The strain along [010] under uniaxial stress at which the transverse strain of Ga7InSe4S4 (Cm) reaches 0.256 %, within 0.050 %, was determined from PBE+D3 calculations performed with SIESTA 5.4.2. Only the settings -2, -1, +1 and +2 % could be sampled in the calculations.

A value of -0.492 % resulted from the initial run at +2 %. The value obtained so far was too low. Since a crystal that is stretched in one direction usually shrinks across it, the search moved to -1 %, which gave 0.234 %. This result agrees with the target within the tolerance, so that no further runs were required.